This search aimed to find, among 12 crystals that contain nitrogen, one whose bulk modulus came within 10 GPa of 58 GPa. Each candidate was calculated in turn with PET-OMAD-S using UPET 0.3.1.

The formation energy of each candidate was already known from earlier calculations and is listed below.

```
candidate   structure  formation energy (eV/atom)
Al6AsPN4         P3m1                       −0.87
HfTiTaN3        P-3m1                       −1.66
Li2PbPN        P4/mmm                       −0.02
TiTaN2          P-3m1                       −1.43
Zr2Hf3N5         R-3m                       −1.96
HfSi5N8         F-43m                       −1.11
AlGa4P4N          R3m                       −0.39
Ga5InAs4N2         Pm                       −0.15
Ga3AlN4          P3m1                       −0.83
BaMg2N2          P2/m                       −0.40
Ta2WCN2            Pm                       −0.72
Ta3MoN4         P-6m2                       −1.18
```

Earlier results for crystals that contain nitrogen showed that those with a higher formation energy mostly had a lower bulk modulus, and this guided the choice of candidates. Starting with HfTiTaN3, the bulk modulus was found to be 277 GPa. As the result lay above the target, BaMg2N2 was taken next for its higher formation energy of −0.40 eV/atom, and it gave 64 GPa. With this result the crystal being looked for had been found, after two runs.